### Share of Sb replaced by As as a control of the density in Li3Sb (I4/mmm)

The aim is the share of Sb replaced by As that brings the density of Li3Sb (I4/mmm) to 2.746 g/cm³ within 0.030 g/cm³. The calculations use MACE-MPA-0 in MACE. Calculations are available only at 0, 33.3, 66.7 and 100 %.

A first run at 33.3 % returns 3.176 g/cm³. With the value too high and only one point available, the direction is unclear. A second run at 100 % gives 2.730 g/cm³. The target of 2.746 g/cm³ is thus met within the tolerance, and the search stops here.